## Which of the crystals of space group C2/m has the wanted volume per atom

Problem: which of 10 crystals of space group C2/m has a volume per atom of 12.128 Å³, to within 0.700 Å³? We calculate the volume per atom with r2SCAN in VASP, one candidate at a time.

Below is the mean atomic mass of each candidate, known before the search starts.

| candidate | mean atomic mass (u) |
|---|---|
| Sr2PtSeO6 | 54.5 |
| HfTi3O8 | 37.5 |
| NaCo2CuO4 | 33.5 |
| MgZn2CdSi2O8 | 32.3 |
| Cs2GeSe3 | 95.9 |
| ZnGe2O3 | 43.1 |
| Y2Ge2O7 | 39.6 |
| RbAu3S2 | 123.4 |
| Sc2Si2O7 | 23.5 |
| YSc2InN4 | 43.7 |

In earlier work on crystals of space group C2/m, crystals with a higher mean atomic mass mostly had a larger volume per atom. We rely on this trend, within crystals of space group C2/m, to pick the next candidate.

Our first candidate, Cs2GeSe3, gives 38.795 Å³. That is too high, so the next candidate has a lower mean atomic mass: Sc2Si2O7, with 23.5 u. It gives 11.567 Å³. This is the crystal that meets the target of 12.128 Å³, so the search is complete.